This memo describes a search for the biaxial strain in the (001) plane at which SrVO3 (cubic perovskite) has a mean nearest-neighbour distance of 2.0826 Å, within 0.0003 Å. Each run is a calculation with r2SCAN in VASP 6.6.1. Only the settings -1, -0.5, 0, +0.5 and +1 % can be used for the calculations.

The first run, at +0.5 %, gives 2.0834 Å.

The value so far is too high. Since stretching a crystal usually moves its atoms apart, the next run moves to 0 %, which gives 2.0826 Å.

That result is close enough to 2.0826 Å, and the search stops.